Using vdW-DF in SIESTA, we vary the share of Na replaced by Li for Na3Ag2F5 (Immm) until its mean nearest-neighbour distance comes to 2.41 Å, within 0.01 Å. Only the settings 0, 33.3, 66.7 and 100 % are available for runs.

Starting at 66.7 %, we get 2.24 Å.

The value is below the target. Since one run gives no direction, we try 0 % next, which gives 2.41 Å. This result is close enough to 2.41 Å, so we stop here.